# Finding the wanted band gap among single layers

Among 13 single layers, I look for one with a band gap of 2.83 eV, within 0.10 eV, calculating one candidate at a time with SCAN in VASP. The mean nearest-neighbour distance of each candidate is known from earlier calculations and appears in the table below.

```
candidate  mean nearest-neighbour distance (Å)
SnCl2                                   2.8596
MgSn3O4                                 2.0625
Sb2Te3                                  2.9114
Bi2Te2Se                                3.0235
AlN                                     1.7898
BN                                      1.4423
Sc2Te2Se                                2.7917
ZrHfS6                                  2.3284
GeO                                     1.9081
AlBN2                                   1.5296
GaN                                     1.8387
Mo2Te3Se                                2.6193
W3Se5S                                  2.4629
```

Among single layers, a larger mean nearest-neighbour distance mostly goes with a smaller band gap, according to earlier results. That guides which candidate I try.

I start with Sc2Te2Se, which gives 1.05 eV. The value is too low. Next is MgSn3O4, with a smaller mean nearest-neighbour distance of 2.0625 Å, and it gives 2.88 eV. This lies within the tolerance, so the search ends with this crystal after two runs.